## Locating a chosen effective hole mass among crystals that contain oxygen

This search looks for an effective hole mass of 2.6 mₑ, within 0.1 mₑ, among 11 crystals that contain oxygen. Each candidate is calculated in turn with r2SCAN+D3(BJ) in VASP. The geometries come from an earlier relaxation with PBEsol. Earlier calculations give the band gap of each candidate, as listed below.

| candidate | structure | band gap (eV) |
|---|---|---|
| SiSnC2O8 | Imm2 | 2.98 |
| Bi2SeCl2O | P-4m2 | 1.17 |
| Al2GaInO6 | Cm | 3.41 |
| Mg2GeSnO6 | R3 | 3.90 |
| Li4SnO4 | Cmcm | 3.32 |
| Li4SiO4 | Cmcm | 6.14 |
| ZnN2O6 | Pa-3 | 3.84 |
| Li4GeO4 | Cmcm | 4.96 |
| Mg2SiGeO6 | R3 | 5.47 |
| GeO2 | rutile | 2.28 |
| Sn3PbO8 | Cmmm | 0.72 |

Among crystals that contain oxygen, those with a larger band gap mostly have a larger effective hole mass, according to earlier results. The search uses this trend.

The first candidate is Al2GaInO6. Its effective hole mass comes out as 3.2 mₑ. The value lies above the target, so we move to a smaller band gap. GeO2 has 2.28 eV and gives 1.3 mₑ. A straight line through the last two results puts the target at a band gap of about 3.05 eV. Among the remaining candidates, SiSnC2O8 comes nearest, at 2.98 eV. It gives 2.6 mₑ. It matches 2.6 mₑ within the tolerance. The search ends after three runs.